At what biaxial strain in the (001) plane does WSnO5 (Pm) reach a minimum direct gap of 0.93 eV, to within 0.01 eV? Calculations with PBEsol in CP2K 2026.2 can settle this. The settings available are -1.6, -0.8, 0, +0.8 and +1.6 %. No other values can be run.

A first calculation at -1.6 % comes out at 1.12 eV.

Too high on the first try, and that try was already at one end of the range. So the remaining candidates all lie on one side, and the next run uses 0 %, giving 0.93 eV.

That is within the tolerance, so the search stops here.